# Adjusting biaxial strain in its plane to reach a chosen band gap for GaS (single layer)

Runs with PBE in GPAW are used to pin down the biaxial strain in its plane at which the band gap of GaS (single layer) equals 1.56 eV, to within 0.06 eV. For reference, the available settings are 0, +1.5, +3 and +4.5 %, and no others.

We begin at 0 %, which gives 2.35 eV. As the opening run used the end-most setting and the result was too high, the search can only go one way from here. +3 % gave 1.67 eV.

Right direction, too short a step. Moving on to +4.5 % gives 1.36 eV. Closing this one unmatched. +3 % is the closest result (1.67 eV), but like its neighbour it sits outside the tolerance. Since 1.56 eV lies between the results for +3 % and +4.5 %, a straight-line estimate puts it at about +3.5 %.